Which of 11 crystals of space group R-3m has a c-axis phonon-limited electron mobility at 300 K of 273 cm²/(V s), within 10 cm²/(V s)? Candidates are run in turn with r2SCAN in VASP 6.6.1. Mobilities combine HSE06 bands (VASP) with GGA electron–phonon couplings (Quantum ESPRESSO). Starting point: band gap per candidate, from earlier calculations.

```
candidate  band gap (eV)
Sr2TeSe              2.2
Sr2TeS               2.1
AlAgS2               2.1
SrMgTe2              2.2
Sc3GaN4              0.9
MgZrN2               1.4
ScAuO2               2.2
BP                   1.0
GaAuS2               1.0
MgHfN2               1.6
Ca2SeS               2.6
```

Among crystals of space group R-3m, a larger band gap has mostly gone with a lower c-axis phonon-limited electron mobility at 300 K in earlier results, and the search uses this to choose the next candidate.

The first candidate is AlAgS2. Its c-axis phonon-limited electron mobility at 300 K comes out as 216 cm²/(V s).

This is too low, so a crystal with a smaller band gap is next: MgHfN2, with 1.6 eV. It gives 266 cm²/(V s).

The value agrees with 273 cm²/(V s) within tolerance, which identifies this crystal as the one being searched for.